# Screening crystals that contain silicon by minimum direct gap

The search covers 13 crystals that contain silicon. The goal is a minimum direct gap of 2.248 eV, within 0.200 eV. Each candidate is calculated in turn with r2SCAN+D4 in VASP.

For each candidate, the mean nearest-neighbour distance is already known from earlier calculations. The values follow.

| candidate | structure | mean nearest-neighbour distance (Å) |
|---|---|---|
| MgSiSb2 | Pna2_1 | 2.6284 |
| SiC | wurtzite | 1.8779 |
| SiO2 | P3_221 | 1.6114 |
| SiO2 | P3_121 | 1.6114 |
| Si3N4 | P6_3/m | 1.7282 |
| MgSiP2 | Pna2_1 | 2.3047 |
| SiO2 | P4_12_12 | 1.6124 |
| ZnSiN2 | R3m | 1.7707 |
| SiC | zinc blende | 1.8813 |
| Si3N4 | Fd-3m | 1.7984 |
| Si3N4 | I-43d | 1.7399 |
| MgSiN2 | I-42d | 1.8307 |
| MgSiAs2 | Pna2_1 | 2.4031 |

Earlier results on crystals that contain silicon give a trend. Where the mean nearest-neighbour distance is larger, the minimum direct gap is mostly smaller. The choice of candidate follows it. First comes MgSiN2, with a minimum direct gap of 4.274 eV. The value is too high. So the next pick is MgSiP2, whose mean nearest-neighbour distance is larger, at 2.3047 Å. It gives 2.265 eV. This crystal matches the target. The search ends after two runs.